We search 13 films with (010) faces that contain germanium for one with a work function of 4.824 eV, within 0.040 eV, and calculate the work function with LDA in GPAW for one candidate at a time. The table shows the mean nearest-neighbour distance of every candidate, taken from earlier calculations.

```
candidate        crystal structure                    film  mean nearest-neighbour distance (Å)
TiSiGe(010)                   Fdd2                  10.7 Å                                2.547
NiPdSiGe(010)               Pmn2_1                  11.1 Å                                2.336
Ti2TaSi2Ge(010)                  –  8 Å, Ta at the surface                                2.511
HfTiGe2(010)                  Amm2                   7.5 Å                                2.642
NiPtGe2(010)                Pmc2_1                   5.9 Å                                2.367
W3Si4Ge2(010)                 C2/m                   9.1 Å                                2.514
TaSiGe(010)                   Fdd2                   6.5 Å                                2.603
Ti2Si2GeC(010)                   –   8 Å, C at the surface                                2.333
Ni2SiGe(010)                P2_1/m                   5.0 Å                                2.241
TiTaGe2(010)                  Amm2                   8.9 Å                                2.608
Si4GeC(010)                   Imm2                   7.3 Å                                2.126
Ti2Si2GeSn(010)                  –  8 Å, Sn at the surface                                2.544
NiGe(010)                     Pnma                   5.1 Å                                2.283
```

The search relies on earlier results for films with (010) faces that contain germanium, in which a larger mean nearest-neighbour distance mostly comes with a smaller work function. We start with TiTaGe2(010), which gives 4.015 eV. The last value lies below the target, so the next candidate needs a smaller mean nearest-neighbour distance. We choose Ni2SiGe(010) (2.241 Å), which gives 4.838 eV. This is the crystal in question, and the search ends after two runs.